The electron affinity of BiSbTe3 (single layer) depends on the share of Te replaced by Se. We look for the share of Te replaced by Se at which it equals 4.363 eV, within 0.030 eV. All runs use revPBE+D3(BJ) in GPAW. All crystal structures had been optimized with PBE before the calculations. The allowed settings are 0, 33.3, 83.3 and 100 %, and no others.

At 100 %, the calculation gives 4.961 eV. The first setting lies at the end of the range. Its value is too high. So the search continues on the one side that is left, with 83.3 %. This gives 4.906 eV. The last step went the right way, but not far enough. We continue to 33.3 %. This gives 4.499 eV. We are closer, but still short of the target. We push on to 0 % and get 4.359 eV. That is close enough to 4.363 eV. No further run is needed. Interpolation between the calculated points gives about 1.0 % for exactly 4.363 eV.

The next table summarizes the runs described so far. They are listed in the order in which they were carried out.

| share replaced (%) | electron affinity (eV) |
|---|---|
| 100 | 4.961 |
| 83.3 | 4.906 |
| 33.3 | 4.499 |
| 0 | 4.359 |